**Which biaxial strain in the (0001) plane gives BN (wurtzite) the in-plane stress we want**

This search looks for the biaxial strain in the (0001) plane that gives BN (wurtzite) an in-plane stress of 22.886 GPa, within 3.000 GPa. All runs use PBE in Quantum ESPRESSO. Only a fixed set of settings is available for runs, namely -2.4, -1.2, +1.2 and +2.4 %.

The first run, at +1.2 %, gives 11.857 GPa. Given that more stretching needs more tensile stress, and with the last value too low, the search moves on to +2.4 %. That run gives 22.406 GPa. That lands within the tolerance, so we are done after two runs.